The aim is to find the biaxial strain in the (010) plane at which the mean nearest-neighbour distance of Si5Ge6Sn (C2) reaches 2.429 Å, to within 0.002 Å. This is determined from calculations with PET-MAD-S 1.6 in UPET. Runs can be carried out at -2, -1, 0, +1 and +2 %, and nowhere in between.

The search begins at 0 %, which gives 2.419 Å.

At this stage the result is too low. It is known that stretching a crystal usually moves its atoms apart, so the search moved to +1 %, which gave 2.428 Å. This lies within the tolerance, so the search ends here.